This section determines the share of Zn replaced by Mg for which ZnS (zinc blende) has a mean nearest-neighbour distance of 2.38 Å, with a tolerance of 0.01 Å. The calculations were done with UPET 0.3.1 at the PET-OMAD-S level. Settings other than 0, 25, 50, 75 and 100 % cannot be run.

A first calculation at 100 % yields 2.45 Å. Starting from an end setting gave a result that is too high. The search therefore proceeds in the one direction left open, to 50 %, where the result is 2.36 Å.

The runs at 50 % and 100 % enclose the target. The intermediate setting 75 % gives 2.38 Å. The result is within the tolerance, so no further runs are needed. Total: three runs.